**Searching crystals that contain lithium for a target volume per atom**

Search among 10 crystals that contain lithium for a volume per atom of 6.35 Å³ within 0.40 Å³, calculating one candidate at a time with PBE in the unnamed plane-wave code.

Known mean atomic mass of the candidates:

| candidate | structure | mean atomic mass (u) |
|---|---|---|
| LiHf2O2 | P6/mmm | 79 |
| CsLi3O2 | P6/mmm | 31 |
| LiC3 | P6_3/m | 11 |
| LiF | Imm2 | 13 |
| NaLiB2 | P-6m2 | 13 |
| Li2O | antifluorite | 10 |
| LiH2 | Immm | 3 |
| LiSc4 | Pm-3m | 37 |
| Li3H2 | C2/m | 5 |
| Li2B | P4/mmm | 8 |

The choice is guided by earlier results for crystals that contain lithium: where the mean atomic mass is higher, the volume per atom is mostly larger.

Li3H2 first: 10.19 Å³.

The result is too high, so LiH2 follows, its mean atomic mass lower at 3 u. Result 6.63 Å³.

This crystal lies within tolerance of the target, and the search is complete.